Biaxial strain in the (001) plane as a control on the strain normal to the plane of MgZn2Be2O5 (Cm)

The question here concerns MgZn2Be2O5 (Cm): for what biaxial strain in the (001) plane is its strain normal to the plane equal to -5.65 %, within 0.50 %? I address it with PBEsol, as implemented in SIESTA. The available data are limited to the settings -3, -1.5, +1.5 and +3 %.

I started the search at -1.5 %, where the value comes out as 2.23 %.

The search has so far produced a value that is too high. As a crystal that is stretched in a plane usually gets thinner across it, the setting to try next is +3 %. Its result is -5.38 %. That is close enough to -5.65 %, and the search is complete.